Searching crystals of space group Fm-3m for a target elastic constant C12

Which of 16 crystals of space group Fm-3m has an elastic constant C12 of 77.61 GPa, within 3.00 GPa? The elastic constant C12 is calculated for one candidate at a time. The calculations use PET-MAD-S 1.6 in UPET. We start from known values. Earlier calculations give the formation energy of all candidates, listed here.

```
candidate   formation energy (eV/atom)
Cs2LiLaCl6                      -2.482
Cs2SnPbCl6                      -1.718
In2SnF6                         -2.322
Cs2CdPbBr6                      -1.602
Cs2CdPbF6                       -2.742
Cs2CdPbI6                       -1.302
Nb3Mo                           -0.033
Li6MgCl8                        -2.100
Li3Au                           -0.392
Rb2PbClF6                       -2.133
ZrZn3                           -0.222
Cs2CdPbCl6                      -1.801
Li3Ge                           -0.347
LaSc3                            0.113
InAg3                           -0.019
Sr3In                           -0.199
```

Earlier results cover crystals of space group Fm-3m. In them, the elastic constant C12 is mostly higher where the formation energy is higher. This helps decide which candidate to try.

Sr3In is calculated first. The result is 19.31 GPa. The value falls short. So the search moves to a higher formation energy. Next is InAg3, with -0.019 eV/atom. It yields 75.67 GPa. This is the crystal we were looking for.